## Tuning the mean nearest-neighbour distance of FeSeS (Pmn2_1) by biaxial strain in the (100) plane

I wanted to know at which biaxial strain in the (100) plane the mean nearest-neighbour distance of FeSeS (Pmn2_1) reaches 2.2409 Å, within 0.0050 Å. I answered this with calculations using PBEsol in GPAW. The answer has to come from runs at -2.4, -1.2, 0, +1.2 and +2.4 %, as I cannot run at any other setting.

My first run was at 0 %, and the result is 2.2514 Å. So far the value is too high. Since stretching a crystal usually moves its atoms apart, I moved to -1.2 %, which gives 2.2273 Å. No available setting meets the target. The results for the neighbouring settings -1.2 % and 0 % enclose 2.2409 Å, yet both fall outside the tolerance. I list 0 % as the closest, with 2.2514 Å, and linear interpolation between the two gives about -0.5 %.